Using UPET with PET-OMAD-S, I determine at which biaxial strain in the (0001) plane the strain normal to the plane of NiPtTe2 (R3m) is 1.1 %, to within 0.2 %. The protocol allows runs at -1.6, -0.8, +0.8 and +1.6 % and at no other settings.

Run 1 is at +1.6 %. It gives -2.0 %. So far the value is too low. It is known that a crystal that is stretched in a plane usually gets thinner across it. I therefore choose +0.8 % as the next setting and obtain -1.1 %. From a straight line through the last two results, I expect the target near -1.16 %. At -0.8 %, the nearest setting I can use, the result is 1.0 %. That meets the target of 1.1 % within the tolerance, and the search ends after three runs.